Using FLEUR with LDA, we determine the biaxial strain in the (10-10) plane at which the band gap of Ga2O3 (R-3c) comes to 3.00 eV, allowing a tolerance of 0.01 eV. Prior to these calculations, the structures were relaxed with r2SCAN. Runs are limited to -3.6, -2.4, -1.2 and 0 %, and no intermediate settings are available.

The initial calculation at 0 % yields 2.78 eV.

A value that is too low at the outermost setting leaves only one direction for the search. The next run therefore used −1.2 %, and the value obtained was 2.90 eV.

A straight line through the last two runs reaches the target at about −2.2 %. The nearest available setting is −2.4 %, which gives 3.00 eV.

This lies within the tolerance, and the search is complete after three runs in total.